**Finding the pressure at which Zn2Cd4TeS5 (P3m1) reaches a target lattice parameter c**

At what pressure is the lattice parameter c of Zn2Cd4TeS5 (P3m1) equal to 20.31 Å, within 0.01 Å? We answer with PBE runs in VASP. We may compute the crystal at 0, 0.5, 1 and 2 GPa and at no other setting.

Run 1, at 0 GPa, gives 20.42 Å. The value is too high. We know that pressure usually shortens the lattice parameters, so 0.5 GPa is the setting to try, and it yields 20.36 Å. A straight line through the last two runs reaches the target at about 0.92 GPa. The nearest available setting is 1 GPa, which gives 20.31 Å. The result meets the target 20.31 Å within the tolerance, so no further run is needed.